The task is to find, among 8 crystals of space group P2_1/m, a crystal whose formation energy is -0.773 eV/atom within 0.040 eV/atom. I run PET-OMAD-S in UPET for one candidate after another. For each candidate, the volume per atom is known from earlier work, and I collect the values in the following table.

| candidate | volume per atom (Å³) |
|---|---|
| PdPtSi2 | 14.7 |
| GeSn2P4 | 26.3 |
| SiGe3 | 22.0 |
| Ti2SiC | 12.6 |
| In6Se7 | 25.3 |
| GeSn2N4 | 15.2 |
| GeSn2As4 | 29.1 |
| Si2GeP4 | 21.7 |

To pick candidates, I rely on what earlier results show for crystals of space group P2_1/m: those with a larger volume per atom mostly have a higher formation energy.

The first candidate is SiGe3, and its formation energy comes out as 0.013 eV/atom.

I need a lower value, so I go to a crystal with a smaller volume per atom. For Ti2SiC, with 12.6 Å³, I get -0.801 eV/atom.

With this result I have found the crystal I was looking for.